For TiVO4 (Cmmm), we search for the share of O replaced by Cl that gives a maximum atomic spin moment of 0.738 μB within 0.030 μB. The calculations use PBEsol in Quantum ESPRESSO. Calculations are possible at 0, 6.25, 12.5 and 25 % and at no intermediate or further settings.

The search begins at 12.5 %, where the result is 1.189 μB. This lies above the target, and a single run does not show which way to go, so we make a second run at 6.25 %, which gives 0.995 μB. We move further in the same direction, to 0 %, since the last step falls short. This yields 0.745 μB. With this value inside the tolerance, no further run is needed.